We search 11 crystals that contain aluminium for a volume per atom of 13.632 Å³, within 0.800 Å³, with one LDA calculation in VASP per candidate.

For all candidates, the mean atomic mass is known beforehand and listed below.

| candidate | mean atomic mass (u) |
|---|---|
| Al3Sb3As5P (P3m1) | 71.0 |
| YScAl2O6 (I-42m) | 28.4 |
| AlSb (wurtzite) | 74.4 |
| AlGa2AsN2 (P3m1) | 44.9 |
| AlIn3As4 (Cc) | 83.9 |
| YAl3N4 (I4/mmm) | 28.2 |
| TiAl (P4/mmm) | 37.4 |
| Al3InC3 (P-6m2) | 33.1 |
| BaAlSiH (P3m1) | 48.4 |
| AlIn3Sb2As2 (Fmm2) | 95.6 |
| Al3InN4 (Cmmm) | 31.5 |

Earlier results for crystals that contain aluminium show that those with a higher mean atomic mass mostly have a larger volume per atom, which guides the choice.

First, AlIn3Sb2As2 is calculated, giving 29.154 Å³.

The value exceeds the target, so BaAlSiH, with a lower mean atomic mass of 48.4 u, comes next and gives 19.831 Å³.

A lower mean atomic mass should lower the result, so YAl3N4 (28.2 u) is calculated next, giving 10.004 Å³.

Linearly, the last two results point to a mean atomic mass of about 35.7 u. Among the remaining candidates, TiAl (37.4 u) is closest. It gives 15.361 Å³.

A linear estimate from the last two results places the target at a mean atomic mass of about 34.4 u. The closest remaining candidate is Al3InC3, at 33.1 u, which gives 13.254 Å³.

The search therefore ends here, with this crystal as the one sought.